### Finding the strain along [001] under uniaxial stress for a target uniaxial stress in TaNb3O8 (Cmmm)

The task is to find the strain along [001] under uniaxial stress that gives TaNb3O8 (Cmmm) a uniaxial stress of −1.350 GPa. The result may differ from the target by 0.100 GPa. Each run uses SevenNet-0 in SevenNet. The available settings are limited to -1, -0.5, +0.5 and +1 %.

A first calculation at +0.5 % yields 0.644 GPa. At this point the value is too high. The relevant fact is that more stretching needs more tensile stress. This points to −1 % as the next setting. The run gives −1.291 GPa. The result falls inside the tolerance. The search is complete.